### Screening of crystals of space group P-6m2 for a target value of bulk modulus

A crystal with a bulk modulus of 201.4 GPa, within a tolerance of 9.0 GPa, is sought among 11 crystals of space group P-6m2. Calculations are performed one crystal at a time, with PET-OMat-S in UPET. The table below lists the mean nearest-neighbour distance of the candidates, as determined in earlier calculations.

| candidate | mean nearest-neighbour distance (Å) |
|---|---|
| Co2GeP | 2.33 |
| ZrHfInC | 2.51 |
| Ni7Sn4 | 2.51 |
| Al2AgSn2Sb | 2.92 |
| TiCo6Si5Ge | 2.36 |
| RbAl6Au4 | 2.74 |
| Pb3Te2Se | 3.22 |
| Ta2WN3 | 2.21 |
| Zr7V | 3.05 |
| FeNiIr2 | 2.56 |
| ZrNi6Si3Ge3 | 2.42 |

The choice of candidates is guided by earlier results for crystals of space group P-6m2, in which a larger mean nearest-neighbour distance mostly goes with a lower bulk modulus. Starting with ZrNi6Si3Ge3, a value of 156.0 GPa was obtained. To bring the value up, the next pick had a smaller mean nearest-neighbour distance. It was Ta2WN3, whose mean nearest-neighbour distance was 2.21 Å, and the result was 343.8 GPa. A linear estimate from the last two points places the target near a mean nearest-neighbour distance of 2.37 Å. The closest remaining candidate is TiCo6Si5Ge, at 2.36 Å, which yielded 198.6 GPa. The result lies within the tolerance, and the crystal is taken as the one that was looked for.